An effective hole mass of 0.65 mₑ, to within 0.06 mₑ, is wanted from among 10 crystals that contain boron. The effective hole mass is worked out in CP2K with PBEsol, one crystal at a time. The structures used here were relaxed in advance at the r2SCAN level. The band gap of every candidate is already known from earlier calculations. The values are these.

```
candidate   structure  band gap (eV)
GaPbBO4          Pnma          3.104
Al5B2As7          R3m          0.405
AlBAs2     I2_12_12_1          0.820
ScInB2S6          R-3          1.162
AlIn3B2N6          Cm          0.730
Ba3BPO7        P6_3mc          3.409
Al5B2P7           R3m          1.028
LaScB2S6          R-3          1.811
GaSnBO4          Pnma          2.934
LuScB2S6          R-3          1.527
```

For crystals that contain boron, earlier results link a larger band gap with a larger effective hole mass in most cases. That trend steers the choice of candidate.

1. The first candidate is AlBAs2, with an effective hole mass of 0.28 mₑ.
2. Since the value is too low, ScInB2S6 is chosen for its larger band gap of 1.162 eV. Its result is 0.61 mₑ.

That result meets the target of 0.65 mₑ, and the search stops after two runs.